**Selecting from crystals that contain carbon on the basis of elastic constant C33**

Which of 14 crystals that contain carbon has an elastic constant C33 of 194.9 GPa, within 10.0 GPa? To answer this, the elastic constant C33 is calculated candidate by candidate at the MACE-MPA-0 level using MACE 0.3.16.

Previously computed values of the formation energy are collected for all candidates in the following table.

```
candidate,formation energy (eV/atom)
LaC6 (P6_3/mmc),-0.13
GeSiC2 (P3m1),0.08
TiCr2WC2 (P4mm),-0.35
NbVSiC (R3m),-0.47
Sb2CS (P6_3/mmc),0.74
ZnAlNi6C2 (P4/mmm),-0.15
TiTaMoC3 (P3m1),-0.52
NbSi3Ge2C2 (P3m1),0.06
Zr2Ta3C5 (R-3m),-0.76
ZrHf2CN2 (I4mm),-1.59
Rb4AuRhC4 (P-3m1),0.01
Zr3NbC2N2 (R-3m),-1.26
Ti7VC4 (R3m),-0.64
TaNb2VC3 (R3m),-0.55
```

Among crystals that contain carbon, previous calculations show that a higher formation energy generally accompanies a lower elastic constant C33. The selection is informed by this correlation.

For the first candidate, LaC6, the calculated elastic constant C33 is 433.7 GPa. With the value too high, a higher formation energy is sought, and Sb2CS (0.74 eV/atom) is selected. It returns 200.4 GPa. The result agrees with 194.9 GPa within the tolerance, so this crystal is the one sought.